### Biaxial strain in its plane as a handle on the band gap of Sn4TeSe3 (single layer)

The question here is which biaxial strain in its plane brings the band gap of Sn4TeSe3 (single layer) to 1.519 eV, with a tolerance of 0.010 eV. The runs were done with HSE12s in VASP 6.6.1. We took the structures as relaxed with HSE06 and did not relax them again. The set of possible settings is limited to 0, +0.75, +1.5 and +2.25 %.

The first run, at 0 %, gives 1.381 eV. An extreme setting was used first, and the result was too low. The remaining candidates all lie on one side of it. Next is +1.5 %, with a result of 1.542 eV.

Since the target falls between the runs at 0 % and +1.5 %, the next run is at +0.75 %, in between. The result is 1.486 eV. Neither +0.75 % nor +1.5 % gives a result within the tolerance, although the target of 1.519 eV lies between them and no setting lies between the two. Of these, +1.5 % is closest, with 1.542 eV. Drawing a straight line between the two results, the target would be reached at about +1.19 %.

All of the runs mentioned so far are collected below in the order they were made.

```
strain (%)  band gap (eV)
0                   1.381
1.5                 1.542
0.75                1.486
```